We calculate the mean nearest-neighbour distance of LiScCoH5 (P4/nmm) with PBE in VASP 6.6.1 at several values of the biaxial strain in the (001) plane, and stop when it reaches 1.720 Å within 0.001 Å. At present the workflow accepts just the settings -3, -1.5, 0, +1.5 and +3 %.

At +3 %, the first calculation yields 1.733 Å. The current value is too high, and stretching a crystal usually moves its atoms apart. The next run therefore uses 0 % and returns 1.720 Å. This lies within the tolerance, and the search closes after two runs.